The task is to find, among 11 chlorine-doped crystals, a crystal whose change in volume per atom is 3.732 % to within 0.200 %. Each candidate is calculated in turn with PBEsol, using VASP 6.6.1.

For every candidate the distance to the site's neighbours is known from earlier calculations, and the table below summarises these values.

```
candidate	crystal structure	defect	mean distance to neighbours (Å)
Zr2As3Se	P4mm	Cl-doped, cell of 24 atoms	2.87
ZnCdO2	P3m1	Cl-doped, cell of 36 atoms	2.54
ZnCdTe2	P3m1	Cl-doped, cell of 36 atoms	2.74
Mg3ZnTe4	P-43m	Cl-doped, cell of 32 atoms	2.98
RuO2	P4_2/mnm	Cl-doped, cell of 24 atoms	2.20
TiSiO4	Cmmm	Cl-doped, cell of 24 atoms	2.23
ScZrAgS4	Imma	Cl-doped, cell of 28 atoms	2.72
K2TaNbO6	P4/mmm	Cl-doped, cell of 30 atoms	2.42
Cs3TaO8	I-42m	Cl-doped, cell of 24 atoms	2.44
Zn2TeSe	R3m	Cl-doped, cell of 28 atoms	2.66
SrTiO3	P4/mmm	Cl-doped, +1.5% biaxial strain in the (001) plane, cell of 30 atoms	2.35
```

Earlier results for chlorine-doped crystals show that those with a larger distance to the site's neighbours mostly have a smaller change in volume per atom, and we use this to guide the choice of candidates.

The first candidate is Cl-doped Zn2TeSe, and the calculation gives 1.808 %.

That falls short of the target, so we move to Cl-doped ZnCdO2, which has a smaller distance to the site's neighbours of 2.54 Å. The calculation gives 3.649 %.

This crystal is therefore the one we were looking for, and the search ends here.